Finding the strain along [110] under uniaxial stress that gives CaF2 (fluorite) a chosen volume per atom

This section searches for the strain along [110] under uniaxial stress that brings the volume per atom of CaF2 (fluorite) to 13.239 Å³, to within 0.010 Å³, using WC calculations in Quantum ESPRESSO. For this question the available settings are -2, -1, 0, +1 and +2 %. No other values can be computed.

At 0 %, the first run yields 13.293 Å³. It is known that stretching a crystal usually gives it more volume. As the value obtained so far is too high, the search moves to −1 %, and the result there is 13.244 Å³. The target of 13.239 Å³ is met at −1 %, with a value of 13.244 Å³, after two runs.